Here, 8 crystals that contain arsenic are candidates for a band gap of 1.45 eV, with a tolerance of 0.06 eV. Their band gaps are calculated singly with PW91, run in Elk, until one fits. The atomic positions and cell shapes come from a prior relaxation at the PBEsol level. The candidates are listed below together with their mean atomic mass, which is known beforehand.

```
candidate    structure  mean atomic mass (u)
B2SbAs           P-4m2                    55
CaCd2As2         P-3m1                    83
ScAs         rock salt                    60
Pt2SbAs          P-6m2                   147
CaAuAs        P6_3/mmc                   104
AlAs       zinc blende                    51
Al3As2P           P3m1                    44
Ag4AsF            R-3m                    88
```

Among crystals that contain arsenic, previous calculations indicate that a higher mean atomic mass usually goes with a smaller band gap. This trend informs which candidate to examine next. Beginning with CaAuAs, the band gap is found to be 0.00 eV. Since the value is too low, the next candidate should have a lower mean atomic mass. Al3As2P, with 44 u, gives 1.40 eV. This crystal is therefore the one sought, and the search ends here.